**Finding the strain along [110] under uniaxial stress that gives AlSb (zinc blende) a chosen transverse strain**

Our question: at what strain along [110] under uniaxial stress does the transverse strain of AlSb (zinc blende) reach 0.17 %, within 0.04 %? We answer it with PBE calculations in GPAW. Runs are possible at -1.6, -0.8, +0.8 and +1.6 %, and at no other setting.

The first run is at -1.6 %. It gives 0.39 %. So far the value is too high. Since a crystal that is stretched in one direction usually shrinks across it, the search moves to -0.8 %. That run gives 0.19 %. This is within the tolerance, and the search ends. In total we made two runs.